## Which strain along [0001] under uniaxial stress gives Cu2AgPt (R-3m) the wanted mean nearest-neighbour distance

We searched for the strain along [0001] under uniaxial stress that gave Cu2AgPt (R-3m) a mean nearest-neighbour distance of 2.645 Å, within 0.001 Å. The calculations used EAM in LAMMPS 22 Jul 2025. The available settings were -1.6, -0.8, 0, +0.8 and +1.6 %. No others could be used.

We started at 0 %. The result was 2.640 Å.

Stretching a crystal usually moves its atoms apart. The value so far was too low, so this fixed the side to search. We ran +0.8 % and obtained 2.645 Å.

That fell within the tolerance. No further run was needed.